## A crystal with a set electron affinity among sheets that contain tellurium

Search among 12 sheets that contain tellurium for an electron affinity of 4.27 eV within 0.04 eV, calculating one candidate at a time with HSE06 in VASP. Structures were relaxed beforehand with r2SCAN.

Each candidate already has a calculated band gap, listed below.

```
candidate	band gap (eV)
Bi2Sb2Te4SeS	1.11
Pt3Te2Se2S2	1.29
BiAs5Te7Se2	0.90
Bi5SbTe2Se7	1.23
CdBi2Te4	1.25
Mo2TeSe3	1.82
Pt2SnTe2Se2S2	1.93
Pb3Bi2Sb4Te12	1.23
Sc4Te3Se3	1.28
BiSbTe2S	1.20
WMoTe3S	1.44
In2Sb4Te3Se6	0.67
```

The choice is guided by earlier results for sheets that contain tellurium: where the band gap is larger, the electron affinity is mostly smaller.

First candidate: Pb3Bi2Sb4Te12, electron affinity 4.32 eV. This is too high, so a crystal with a larger band gap is taken next: Pt3Te2Se2S2, whose band gap is 1.29 eV. It gives 4.25 eV. That meets the target. The search ends with this crystal after two runs.